Going through crystals that contain molybdenum to hit a chosen volume per atom

Here we have 14 crystals that contain molybdenum, and we want the one whose volume per atom is 19.814 Å³, within 0.300 Å³. We'll compute volume per atom candidate by candidate with PBE+D3(BJ) in VASP 6.6.1. We already have the mean atomic mass for every candidate, listed below.

| candidate | mean atomic mass (u) |
|---|---|
| MoN (NiAs type) | 55 |
| Mo4Te2Se3S3 (Pm) | 81 |
| Nb3MoSe3S5 (Pm) | 64 |
| ReMo3S8 (Pmm2) | 61 |
| Mo3TeSe4S (Cm) | 85 |
| W3MoSe3S5 (Pm) | 87 |
| ReMo2S6 (Cm) | 63 |
| Mo2SeS3 (P3m1) | 61 |
| WMoSe4 (P2_1/m) | 99 |
| WMoS2O2 (P-6m2) | 63 |
| ReMoP2Br2 (P-6m2) | 84 |
| W2Mo2Te7Se (Pm) | 128 |
| TaMoTe2S2 (P-6m2) | 99 |
| WMo3S8 (Pm) | 61 |

For crystals that contain molybdenum, a higher mean atomic mass has mostly gone with a larger volume per atom in earlier results, so that's a useful guide here. First up is Mo2SeS3: 17.843 Å³. This is too low. A crystal with a higher mean atomic mass is next. This is Nb3MoSe3S5, with a mean atomic mass of 64 u. It gives 19.229 Å³. Since the result is below the target, we pick Mo4Te2Se3S3 with its higher mean atomic mass of 81 u. That gives 19.788 Å³. This crystal fits, and the search ends after three runs.